**Finding the biaxial strain in the (001) plane at which Zn2CoAg (P4/mmm) reaches a given strain normal to the plane**

The task is to determine at which biaxial strain in the (001) plane the strain normal to the plane of Zn2CoAg (P4/mmm) comes to −1.80 % within 0.20 %. Each run is a PET-MAD-S 1.6 calculation in UPET 0.3.1. Runs are available only at -1, -0.5, +0.5 and +1 %, and no intermediate settings may be used.

We begin at −1 % and obtain 1.86 %.

So far the value is too high. Since a crystal that is stretched in a plane usually gets thinner across it, the next setting should lie on the side that corrects this, and we therefore try −0.5 %, which gives 0.94 %.

A straight line through the last two runs reaches the target at about +0.99 %. The nearest available setting is +1 %, and it gives −1.90 %.

The result is within the tolerance of the target, so we stop here, having made three runs.